Finding the right biaxial strain in the (100) plane for the mean nearest-neighbour distance of NaLaTi2O6 (I-42m)

In this part we want to find the biaxial strain in the (100) plane at which the mean nearest-neighbour distance of NaLaTi2O6 (I-42m) reaches 2.061 Å, within 0.002 Å. To answer this we ran calculations with PBE in GPAW 26.7.0. Only the settings -2.4, -1.2, 0, +1.2 and +2.4 % were possible for the runs.

We started at +2.4 % and got 2.093 Å. Since stretching a crystal usually moves its atoms apart and our value was too high, it made sense to try +1.2 % next. That run gave 2.086 Å. Following a straight line through the two latest points, the target should be at roughly -3.1 %. At -2.4 %, the closest setting available, we get 2.044 Å. A straight line through the last two runs reaches the target at about -0.9 %. The nearest setting we can use is -1.2 %, and it gives 2.061 Å. That lies within the tolerance of the target, so no more runs are needed.